**MgSiO3 (C2/c): determination of the strain along [001] under uniaxial stress required for a specified minimum direct gap**

We require the strain along [001] under uniaxial stress that brings the minimum direct gap of MgSiO3 (C2/c) to 4.58 eV (tolerance 0.01 eV). Runs were made with SIESTA 5.4.2 at the PBE+D3 level. All structures were first relaxed at the PBE level. The settings that can be calculated are -2, -1, 0, +1 and +2 %. Values in between cannot be run.

At 0 % the result is 4.61 eV. The result exceeds the target, but one run cannot show the trend. A second run at −2 % gives 4.67 eV. A straight line through the last two runs suggests +1.0 %. The nearest setting that can be used is +1 %, giving 4.58 eV. The value falls within tolerance, which concludes the search after three runs.